Calculations with r2SCAN in VASP 6.6.1 are used to determine the biaxial strain in the (100) plane at which the volume per atom of GaCdPd10As2 (Pmmm) equals 15.83 Å³, within 0.01 Å³. Calculations are available only at the following settings: -1, -0.5, 0, +0.5 and +1 %.

The first run, at -1 %, gives 15.71 Å³.

It is known that stretching a crystal usually gives it more volume. As the value was too low, the search moved to 0 %, and the result was 15.83 Å³.

This meets the target within the tolerance. In total, two runs were needed.